# Reaching a target minimum direct gap in Hf2SiSnO8 (P-1) by adjusting the biaxial strain in the (010) plane

We want to find the biaxial strain in the (010) plane at which Hf2SiSnO8 (P-1) has a minimum direct gap of 4.90 eV, give or take 0.01 eV. To find it, we run HSE06@PBE calculations in GPAW 26.7.0. The crystal structures had been relaxed beforehand with PBEsol. The available settings are limited to -1, -0.5, 0, +0.5 and +1 %.

The first calculation is done at 0 %. It comes out at 4.85 eV. That is too low, and a single run doesn't tell us which way to go, so a second run is made at +1 %. It gives 4.75 eV. The last two runs, joined by a straight line, put the target at roughly -0.50 %. At -0.5 %, the closest setting to that, the result is 4.89 eV. That is within the tolerance, so the search ends here.